Finding the pressure that gives Mn (diamond) a chosen shortest interatomic distance

At which pressure does the shortest interatomic distance of Mn (diamond) reach 2.120 Å, within 0.002 Å? Calculations with PBEsol in the unnamed plane-wave code answer this. Calculations are available only at the following settings: -2, -1, 0, 0.3, 0.7, 1.5, 3, 5, 7.5 and 10 GPa.

At 0 GPa, the first calculation gives 2.114 Å. The value so far is too low. Since pressure usually brings the atoms closer together, the next setting should lie on the side this indicates, so we try -2 GPa. It gives 2.123 Å. Taking the last two runs and joining them with a straight line, we expect the target at roughly -1.33 GPa. The closest available setting, -1 GPa, gives 2.119 Å. This is within the tolerance of the target, so the search ends here.